At which strain along [100] under uniaxial stress does the volume per atom of TiTa2CrW2 (C2/m) come to 16.383 Å³, within 0.005 Å³? Calculations with SevenNet-l3i5 in SevenNet answer this. Runs are possible at 0, +1.2, +2.4 and +3.6 % only.

The initial setting is +3.6 %, and the result is 16.488 Å³. So far the result is too high, and stretching a crystal usually gives it more volume. The next run therefore uses +1.2 % and yields 16.415 Å³. A straight line through the last two runs reaches the target at about +0.1 %. The nearest available setting is 0 %, and it gives 16.386 Å³. This lies within the tolerance, so the search stops here.

The table below lists every run described above, in the order of execution.

| strain (%) | volume per atom (Å³) |
|---|---|
| 3.6 | 16.488 |
| 1.2 | 16.415 |
| 0 | 16.386 |